The question is which strain along [001] under uniaxial stress gives SrFeCO2 (P4/mmm) a maximum atomic spin moment of 2.03 μB, allowing a deviation of 0.01 μB. I answer it with SIESTA, at the PBEsol level. The structures used here had been relaxed beforehand with PBE, not with the method of the calculations themselves. Calculations can be done at -0.75, 0, +0.75 and +1.5 % and at no other settings.

The first run, at 0 %, gives 2.07 μB. This lies too high, but from one point I cannot tell which way the setting should move. A second run at +0.75 % gives 2.11 μB. The linear estimate through the last two points is -0.75 %. Taking the nearest available setting, -0.75 %, I obtain 2.03 μB. This result lies close enough to 2.03 μB, and the search ends after three runs.